Target: a band gap of 1.7 eV within 0.1 eV, among 13 crystals of space group P31m. Each candidate is calculated in turn with r2SCAN in the unnamed code.

The formation energy of the candidates, from earlier calculations:

```
candidate      formation energy (eV/atom)
Si2SnC                               0.34
GaIn5P6                             -0.39
Si9Ge2Sn                             0.06
Be5CdTe6                            -0.45
Al3In3Sb2AsP3                       -0.34
Al6AsN5                             -1.29
HfWCN                               -0.67
Al3In3SbAs3P2                       -0.45
AlGa2In3As6                         -0.41
ZrTi2Zn3N6                          -1.05
Si9GeSn2                             0.11
In5BN6                              -0.12
Zr2TiZn3N6                          -1.08
```

In earlier results for crystals of space group P31m, formation energies and band gaps mostly move in opposite directions: a higher formation energy usually means a smaller band gap. This guides the choice. First candidate: GaIn5P6, 1.2 eV. Below the target, so a lower formation energy is tried next. HfWCN, at -0.67 eV/atom, gives 0.0 eV. Against the rule of thumb, the result for HfWCN moved away from the target. Formation energy alone does not decide it. Search continues. Since the target is undershot, the next candidate is Al6AsN5, whose formation energy is lower at -1.29 eV/atom, and it returns 3.5 eV. By a straight line through the last two results, the target lies near a formation energy of -0.97 eV/atom. ZrTi2Zn3N6, at -1.05 eV/atom, comes nearest and gives 1.7 eV. Close enough to 1.7 eV, so this is the crystal sought.